We look for the strain along [001] under uniaxial stress that gives ScHf3Al12 (P4mm) a volume per atom of 17.31 Å³, within 0.01 Å³. Each run is a SevenNet-l3i5 calculation in SevenNet 0.13.0. Only the settings -3, -2, -1 and 0 % can be used for the runs.

We start at -1 %. The result is 17.24 Å³. With 0 % we get 17.31 Å³. We chose this setting because the last value was too low and stretching a crystal usually gives it more volume. We are close enough to 17.31 Å³ now, so we stop. In total we made two runs.